The question was at which strain along [001] under uniaxial stress the density of ZrTiPb2O6 (I4mm) reached 7.987 g/cm³, within 0.007 g/cm³. We answered it with PET-MAD-S 1.6+D3(BJ) calculations in UPET 0.3.1. We could run the calculations at 0, +0.8, +1.6 and +2.4 % and at no other settings.

We started at +0.8 %. The result was 8.036 g/cm³. So far the result was too high. It is known that stretching a crystal usually lowers its density. That pointed to +1.6 % as the next setting. The run gave 8.002 g/cm³. Still short of the target, but in the right direction. We continued to +2.4 %, which gave 7.969 g/cm³. No setting met the tolerance. The target of 7.987 g/cm³ lay between the results of two neighbouring settings, +1.6 % and +2.4 %. Of the two, +1.6 % came closer, with 8.002 g/cm³. Joining the two results by a straight line gave about +1.96 % for the target.